At what biaxial strain in the (010) plane does the density of AlGa3As3P (Cm) come to 4.553 g/cm³, within 0.010 g/cm³? This is answered by calculations with PBEsol, carried out in VASP. Calculations exist at 0, +0.8, +1.6 and +2.4 %. Settings in between were not run.

The search starts at 0 %, where the result is 4.627 g/cm³. At this point the value is too high. The search continues on the side given by the fact that stretching a crystal usually lowers its density, which leads to +1.6 % and a result of 4.520 g/cm³. The last two runs define a straight line that meets the target at about +1.11 %. The nearest setting available is +0.8 %, where the calculation gives 4.574 g/cm³. The search ends without a match. Of the available settings, +0.8 % and +1.6 % are neighbours, and their results fall on either side of 4.553 g/cm³. Neither lies within the tolerance. The nearer one is +0.8 %, at 4.574 g/cm³. Interpolating linearly between them gives about +1.11 % for the target.

Below, the runs described in this section are gathered in one table, kept in the order in which they were made.

| strain (%) | density (g/cm³) |
|---|---|
| 0 | 4.627 |
| 1.6 | 4.520 |
| 0.8 | 4.574 |